To find the strain along [100] under uniaxial stress that gives Ta2O5 (Pmmn) a transverse strain of 0.221 % (within 0.030 %), we ran a series of PET-OMat-S+D3(BJ) calculations in UPET. Only the settings -1, -0.5, +0.5 and +1 % can be used here, so any value in between has to be judged from these runs.

At -1 %, the result is 0.295 %. The current value is too high, and a crystal that is stretched in one direction usually shrinks across it. This points to +0.5 % as the next setting. The run gives -0.155 %. With the target bracketed by -1 % and +0.5 %, we choose -0.5 % in between. This gives 0.144 %. No setting meets the tolerance. The target of 0.221 % lies between the results for -1 % and -0.5 %, which are neighbours among the available settings, but neither is close enough. The closest is -1 %, at 0.295 %. A straight line between the two results reaches the target at about -0.75 %.